Runs with r2SCAN in the unnamed plane-wave code are to find the biaxial strain in the (110) plane at which the mean nearest-neighbour distance of TaC (rock salt) is 2.2196 Å, within 0.0020 Å. Only -1.5, -1, -0.5 and 0 % are available as settings.

Start at 0 %, giving 2.2312 Å.

So far the value is too high. It is known that stretching a crystal usually moves its atoms apart, so the next run uses −1 % and gives 2.2089 Å.

A straight line through the last two runs reaches the target near −0.52 %. The nearest available setting is −0.5 %, which gives 2.2201 Å.

That meets the target of 2.2196 Å within tolerance after three runs. Search complete.